We sought the biaxial strain in the (001) plane at which the density of Li2GeO3 (Cmc2_1) reaches 3.621 g/cm³ to within 0.006 g/cm³, using PBEsol calculations in Quantum ESPRESSO. Runs are available at -2.4, -1.6, -0.8 and 0 % and at no other settings.

We began at 0 %, which yielded 3.504 g/cm³. The value obtained so far was too low. Since stretching a crystal usually lowers its density, the next run used -1.6 %, which gave 3.578 g/cm³. A linear estimate based on the last two runs places the target near -2.53 %. We therefore calculated at -2.4 %, the closest available setting, and obtained 3.618 g/cm³. With this value inside the tolerance, the search was concluded.